Task: find which of 11 crystals that contain niobium has a density of 5.9 g/cm³, within 0.3 g/cm³. The density is calculated for one candidate at a time with r2SCAN in VASP. The table below gives the mean atomic mass of every candidate, known in advance.

```
candidate           mean atomic mass (u)
Ta3Nb3GaPt (R-3)                  135.80
HfNbAlC (P6_3mc)                   77.60
Sr2NbInO6 (P4/mmm)                 47.90
BaCaZrNbO6 (Cm)                    45.75
NbCo3 (Cu3Au type)                 67.43
Ta2Nb2W (Fmm2)                    146.31
NbAl5 (P6_322)                     37.97
Nb5C2N3 (R-3m)                     53.06
NbVBi2O8 (I-4m2)                   57.48
Nb5Te4 (I4/m)                     108.33
NbV2B6 (R-3m)                      28.85
```

Guiding rule, from earlier results for crystals that contain niobium: the mean atomic mass and the density mostly rise together, so a higher mean atomic mass points to a higher density. Nb5Te4 is calculated first and gives 8.1 g/cm³. The value exceeds the target. Next is HfNbAlC, which has a lower mean atomic mass (77.60 u). Result: 8.4 g/cm³. HfNbAlC deviates from the expected trend: its value moved away from the target. Mean atomic mass alone does not determine the outcome. Continuing. Since the result is above target, BaCaZrNbO6 is chosen for its lower mean atomic mass of 45.75 u. It gives 5.5 g/cm³. By a linear estimate the target corresponds to a mean atomic mass of about 50.14 u. The nearest remaining candidate, Sr2NbInO6 (47.90 u), gives 5.8 g/cm³. This is the crystal that was looked for, and the search ends.